**Solution: choosing the pressure that gives YNiBi (half-Heusler) its wanted lattice parameter a**

Problem: at which pressure does the lattice parameter a of YNiBi (half-Heusler) reach 6.3767 Å, within 0.0080 Å? Calculations with r2SCAN in GPAW 26.7.0 answer this. Only the following settings are available: 0, 2, 4 and 8 GPa.

Run one is made at 8 GPa and gives 6.2851 Å. So far the result is too low, and pressure usually shortens the lattice parameters. This points to 2 GPa as the next setting. It gives 6.4011 Å. Drawing a straight line through the last two results puts the target at about 3.3 GPa, so 4 GPa is run next and gives 6.3591 Å. Conclusion: no setting meets the target. 2 GPa and 4 GPa are neighbours, and the target of 6.3767 Å falls between their results without either coming within the tolerance. Closest is 4 GPa at 6.3591 Å, and linear interpolation puts the target near 3.2 GPa.

Each run mentioned above appears in the following table, in the order it was made.

```
pressure (GPa)   a (Å)
8               6.2851
2               6.4011
4               6.3591
```